# Searching point defects in crystals that contain tin for a chosen change in volume per atom

We have 9 point defects in crystals that contain tin and want one with a change in volume per atom of -0.620 %, give or take 0.100 %. Each candidate gets its own GFN1-xTB calculation in tblite. Earlier work has calculated the distance to the site's neighbours for all candidates. The table lists them.

| candidate | crystal structure | defect | mean distance to neighbours (Å) |
|---|---|---|---|
| Si4Ge3Sn | Pm | 16.7% Bi | 2.683 |
| Si5Sn3 | Amm2 | Ga-doped, cell of 32 atoms | 2.645 |
| Si5SnC6 | P3m1 | Al-doped, cell of 48 atoms | 2.013 |
| Si3GeSn2 | P3m1 | 12.5% Bi | 2.707 |
| Si2Ge7Sn | R3m | As-doped, cell of 30 atoms | 2.566 |
| Si7Sn3 | R3m | Bi-doped, cell of 40 atoms | 2.675 |
| Sn | P6_3/mmc | 12.5% Sb | 2.788 |
| Si2Ge3Sn | P3m1 | B-doped, cell of 24 atoms | 2.236 |
| Si4Ge5Sn3 | P3m1 | 16.7% Al | 2.553 |

In earlier results for point defects in crystals that contain tin, candidates whose distance to the site's neighbours is larger mostly have a change in volume per atom that is larger. This guides which one the search tries.

Si4Ge3Sn with 16.7% Bi goes first, with a change in volume per atom of 2.968 %. Since the value lies above the target, we choose B-doped Si2Ge3Sn for its smaller distance to the site's neighbours, 2.236 Å. Its result is -3.572 %. Since the value lies below the target, we choose Ga-doped Si5Sn3 for its larger distance to the site's neighbours, 2.645 Å. Its result is -1.815 %. The result falls short. The next candidate, Bi-doped Si7Sn3, has a larger distance to the site's neighbours of 2.675 Å and yields 0.223 %. Here the trail runs out. To reach -0.620 %, the crystal should have a distance to the site's neighbours between 2.645 Å and 2.675 Å, judging by the results so far and the rule that steers the search. None of the remaining candidates lies in that range. The nearest result comes from Bi-doped Si7Sn3, which reaches 0.223 %.